For MgZnCdO3 (P3m1), the strain along [0001] under uniaxial stress is sought at which the minimum direct gap comes to 0.440 eV (within 0.007 eV). Calculations with PBE in VASP were used for this. Calculations can be carried out at 0, +1.5, +3 and +4.5 % only.

A first calculation was made at +4.5 %, giving 0.390 eV. The first run was made at an extreme of the available settings, and its result was too low. Only settings on one side therefore remain, so +3 % was tried next. This gave 0.444 eV. With this, the tolerance is satisfied and the search was stopped. If the runs are interpolated, exactly 0.440 eV corresponds to about +3.11 %.